Finding the share of P replaced by Si that gives B6AsP5 (Cm) a target lattice parameter a

This page tracks a search for the share of P replaced by Si that brings the lattice parameter a of B6AsP5 (Cm) to 10.811 Å within 0.005 Å, with each run done in tblite 0.8.0 at the GFN1-xTB level. Only the settings 0, 6.67, 10 and 20 % are available for runs, so the search is limited to these.

A first run at 20 % comes out at 10.886 Å. Since the extreme setting we began with gave a value that was too high, the search could only proceed in one direction. Running 10 % next gave 10.833 Å. A linear estimate based on the last two runs suggests about 5.8 %, so the next run is at 6.67 %, which comes out at 10.809 Å. The result is within the tolerance, which completes the search after three runs.

Taken together, the calculations above make up the following sequence of runs.

| share replaced (%) | a (Å) |
|---|---|
| 20 | 10.886 |
| 10 | 10.833 |
| 6.67 | 10.809 |